## Finding the strain along [100] under uniaxial stress that gives ZrHfTi2O8 (Cmm2) the wanted density

This section looks for the strain along [100] under uniaxial stress that brings the density of ZrHfTi2O8 (Cmm2) to 5.944 g/cm³ within 0.004 g/cm³. Each run is a PET-MAD-S 1.6 calculation in UPET. Runs can only be done at the following settings: -1, -0.5, 0, +0.5 and +1 %.

We start at 0 % and get 5.919 g/cm³. It helps to remember that stretching a crystal usually lowers its density. Our value is too low, so −0.5 % is the next setting on the right side, and it gives 5.941 g/cm³. That falls within the tolerance, so the search is finished.